This search looks for a crystal with a band gap of 3.9 eV, within 0.1 eV, among 13 crystals that contain indium. Each candidate in turn gets an r2SCAN+rVV10 calculation in VASP 6.6.1. Before these calculations, we relax all crystal structures with PBEsol. The following table gives the mean atomic mass of the candidates, known before the search.

```
candidate	mean atomic mass (u)
AlInCu2O4 (P2/m)	41.6
GaInO3 (R3c)	46.5
GaIn5Sb3P3 (Pm)	91.8
Li2Ga2InAs (P3m1)	57.2
GaInCu2S4 (I-4)	55.0
In2Pd3PCl (R3m)	87.9
ScInSeS2 (P2/m)	60.6
HfIn2SiO7 (Cm)	49.8
AlGaIn2S6 (R3)	51.9
Sc2GaInO6 (R3)	37.0
Al3InBi3As (Cm)	112.2
AlGaIn2N4 (Pm)	47.8
In2Au3 (C2/m)	164.1
```

For crystals that contain indium, earlier results indicate that the mean atomic mass and the band gap mostly move in opposite directions. The search therefore picks candidates by their mean atomic mass.

The first candidate is AlInCu2O4, with a band gap of 1.4 eV. To bring the result up toward the target, we choose a lower mean atomic mass: Sc2GaInO6 with 37.0 u, giving 3.9 eV. This meets the target of 3.9 eV, and the search stops after two runs.